Which of the films with (110) faces has the wanted electron affinity

Which of 10 films with (110) faces has an electron affinity of 5.23 eV, within 0.20 eV? Candidates are calculated one at a time with PBEsol in ABINIT. For the structures, a prior PBE relaxation was used.

Previous calculations give these band gaps for the candidates.

| candidate | crystal structure | film | band gap (eV) |
|---|---|---|---|
| SiS2(110) | – | 14 Å, S at the surface | 2.4 |
| Rb2KCl3(110) | – | 8 Å, Rb at the surface | 4.1 |
| HgTe(110) | – | 7 Å, Te at the surface | 0.7 |
| Hg3TeS2(110) | – | 7 Å, S at the surface | 0.3 |
| KCl(110) | – | 8 Å, K at the surface | 4.1 |
| GaP(110) | zinc blende | 7.8 Å | 1.2 |
| Si7Te2S12(110) | – | 14 Å, Te at the surface | 1.6 |
| KNa2Cl3(110) | – | 8 Å, Na at the surface | 3.4 |
| AlP(110) | zinc blende | 17.5 Å | 1.1 |
| BP(110) | zinc blende | 9.6 Å | 0.4 |

Guiding the choice: in earlier results for films with (110) faces, those with a larger band gap mostly had a smaller electron affinity.

Starting with GaP(110), the result is 4.18 eV. Too low. Next is Hg3TeS2(110), which has a smaller band gap (0.3 eV), giving 5.32 eV. Found it. This crystal meets the tolerance after two runs.